Candidates are taken from 10 crystals that contain indium and calculated one by one with FLEUR at the PBEsol level, until one has a band gap within 0.1 eV of 0.9 eV. Input structures: relaxed with LDA.

Mean atomic mass of the candidates, known in advance:

```
candidate,structure,mean atomic mass (u)
In2AgAuPt4,P4/mmm,164.35
In2SbAs,P-4m2,106.58
ScInSe3,P6_3/mmc,79.34
GaIn3As4,P-43m,89.23
Sc2InN3,P-3m1,41.13
AlInO3,R32,37.96
AlGaIn2N4,Pm,47.80
Al3In3As5P,P3m1,69.25
InAlN2,Pmn2_1,42.45
Y6ScInN8,C2/m,50.33
```

The choice of the next candidate follows a trend seen in earlier results for crystals that contain indium: a higher mean atomic mass mostly comes with a smaller band gap.

The search starts with In2SbAs, which gives 0.0 eV.

This is too low, so a crystal with a lower mean atomic mass is next: Al3In3As5P, with 69.25 u. It gives 0.6 eV.

Linear estimate from the last two results: mean atomic mass ≈ 50.58 u. Nearest remaining candidate: Y6ScInN8 (50.33 u), result 0.4 eV.

Y6ScInN8 does not follow the rule of thumb: its result lies further from the target. Mean atomic mass alone does not determine the outcome. Since the value is below the target, AlInO3 is chosen for its lower mean atomic mass (37.96 u). Result: 2.7 eV.

A straight line through the last two results puts the target at a mean atomic mass of about 47.64 u. Of the candidates left, AlGaIn2N4 comes nearest, at 47.80 u, and it gives 0.9 eV.

The crystal sought has been found, after five runs.